At which biaxial strain in the (100) plane does the mean nearest-neighbour distance of Mg3Zn5S8 (Pm) come to 2.3333 Å, within 0.0020 Å? Calculations with PET-OMAD-S in UPET 0.3.1 answer this. You may choose from -2, -1, 0, +1 and +2 %, and no other settings are possible.

A first calculation at 0 % yields 2.3418 Å. So far the result is too high, and it is known that stretching a crystal usually moves its atoms apart. The search therefore continues with -1 % and obtains 2.3333 Å. Since this is within the tolerance, no further runs are needed. In total the search took two runs.